This example asks at which pressure the volume per atom of In6Se7 (P2_1/m) equals 25.102 Å³, to within 0.080 Å³. We answer it by calculations in UPET with PET-MAD-S 1.6. Calculations are available only at the following settings: 0, 1, 2 and 3 GPa.

The first run, at 0 GPa, gives 26.264 Å³. The value so far is too high. Since pressure lowers the volume per atom, the next setting should lie on the side this indicates, so we try 1 GPa. It gives 25.626 Å³. A straight line through the last two runs reaches the target at about 1.8 GPa. The nearest available setting is 2 GPa, which gives 25.068 Å³. With 25.068 Å³ at 2 GPa, the target of 25.102 Å³ is reached, after three runs in all.